Searching among crystals that contain hafnium for a crystal with a chosen elastic constant C12

Among 11 crystals that contain hafnium, one with an elastic constant C12 of 154.9 GPa within 5.0 GPa is sought. The calculations use PET-OMat-S in UPET, one candidate at a time. Listed here is volume per atom for the candidates, as found in earlier calculations.

| candidate | structure | volume per atom (Å³) |
|---|---|---|
| HfW4C5 | R-3m | 10.9 |
| Hf2TaC3 | P-3m1 | 12.0 |
| HfMoN | P3m1 | 13.8 |
| HfNbRuN3 | P3m1 | 10.8 |
| SrHfBiSb5 | P4/mmm | 28.0 |
| HfAlPd | half-Heusler | 19.8 |
| Hf2W2C3 | R-3m | 12.8 |
| Hf2AlN | P6_3/mmc | 15.8 |
| HfV5N6 | P-6m2 | 9.1 |
| ZrHfWMo3 | R3m | 18.3 |
| HfV2WN4 | P3m1 | 9.9 |

For crystals that contain hafnium, earlier results indicate that elastic constant C12 mostly falls where volume per atom is larger. The search uses this to pick candidates.

Starting with HfNbRuN3, the calculation gives 195.8 GPa.

Too high. Next is Hf2AlN, whose volume per atom of 15.8 Å³ is larger, with a result of 74.1 GPa.

Next, Hf2W2C3 is chosen, since its volume per atom of 12.8 Å³ lies nearest to the 12.5 Å³ given by a straight line through the last two results. It gives 157.2 GPa.

This crystal is the one that was looked for, and the search ends here.